The question addressed here is what share of Te replaced by S gives VMo3Te8 (Pm) a density of 6.316 g/cm³, to within 0.100 g/cm³. Each step is a calculation with r2SCAN+D3(BJ), carried out in the unnamed plane-wave code. The available settings are limited to 0, 37.5, 50, 75 and 100 %.

At 100 %, the starting point, the result is 4.639 g/cm³. An undershoot at the very first run, which used the outermost setting, leaves a single direction open. Moving one step in that direction, to 75 %, gives 5.478 g/cm³.

The last two runs, joined by a straight line, point to about 50 %. Taking the nearest available setting, 50 %, gives 6.337 g/cm³. That lies close enough to 6.316 g/cm³, and the search stops after three runs.